# Locating the biaxial strain in the (110) plane at which Ba2ZrTiO6 (P4/mmm) reaches a target in-plane stress

For Ba2ZrTiO6 (P4/mmm), we vary the biaxial strain in the (110) plane until the in-plane stress matches -3.415 GPa within 0.700 GPa. All runs use PET-OMat-S+D3(BJ) in UPET. The available settings are limited to -2, -1, +1 and +2 %.

At +1 %, the first calculation yields 3.167 GPa.
The current value is too high. Since more stretching needs more tensile stress, the next run uses -1 % and gives -3.427 GPa.
This satisfies the tolerance, and the search concludes.